**Identifying a crystal with a specified transverse speed of sound among crystals of space group R3m**

Which of 13 crystals of space group R3m has a transverse speed of sound of 2.71 km/s, to within 0.07 km/s? To answer this, candidates are calculated one after another with PET-MAD-S 1.6, using UPET.

Each candidate's mean atomic mass, known beforehand, is given in the following table.

```
candidate   mean atomic mass (u)
Ga3In2P5                   59.37
ZrTiCS                     45.79
Al5B2As5P2                 42.36
Hf4TiC2N3                  82.79
ZnHg4Se5                  126.26
Si4Ge7Sn3                  69.78
Al7Sb5As2                  67.68
In2SbAs                   106.58
VInC2                      47.45
Al2SbAs                    62.66
NaLaTeSe                   92.12
Ga2SbAs                    84.03
TiTaNb2N4                  58.83
```

The choice among the candidates draws on earlier results for crystals of space group R3m, in which those with a higher mean atomic mass mostly have a lower transverse speed of sound. The search started from Al2SbAs, for which the calculated transverse speed of sound is 2.83 km/s. As the value is too high, the search moved to a higher mean atomic mass, taking Si4Ge7Sn3 (69.78 u). The outcome was 2.73 km/s. This crystal meets the requirement, and the search is accordingly closed.